At what biaxial strain in the (0001) plane does the mean nearest-neighbour distance of AlCuO2 (P6_3/mmc) reach 1.8652 Å within 0.0007 Å? Runs with rigid-ion Morse in LAMMPS 22 Jul 2025 settle this. Calculations are available only at -2, -1, 0, +1 and +2 %, so the answer must be chosen from these settings.

In the first run, at 0 %, the value obtained is 1.8586 Å.

Because stretching a crystal usually moves its atoms apart, a value that is too low calls for a move to +1 %. That setting gives 1.8621 Å.

A linear estimate places the target at about +1.9 %. At +2 %, the nearest available setting, the result is 1.8654 Å.

With this result inside the tolerance, the search stops.